Finding the pressure at which Li3Sb (Fm-3m) reaches a target volume per atom

The aim is to find the pressure at which Li3Sb (Fm-3m) has a volume per atom of 14.648 Å³, to within 0.200 Å³. I use PBE in SIESTA. Available settings: 0, 3, 6 and 9 GPa. Calculations at other settings are not possible.

At 0 GPa, the result is 17.744 Å³. Result so far: too high. It is known that pressure lowers the volume per atom, which points to 6 GPa. That run gives 15.449 Å³. A straight line through the last two runs reaches the target at about 8.1 GPa. The nearest available setting is 9 GPa, which gives 14.734 Å³. With 14.734 Å³ at 9 GPa, the target of 14.648 Å³ is met, using three runs in all.

I summarise all of these runs in the following table, in the order made.

<table>
<tr><th>pressure (GPa)</th><th>volume per atom (Å³)</th></tr>
<tr><td>0</td><td>17.744</td></tr>
<tr><td>6</td><td>15.449</td></tr>
<tr><td>9</td><td>14.734</td></tr>
</table>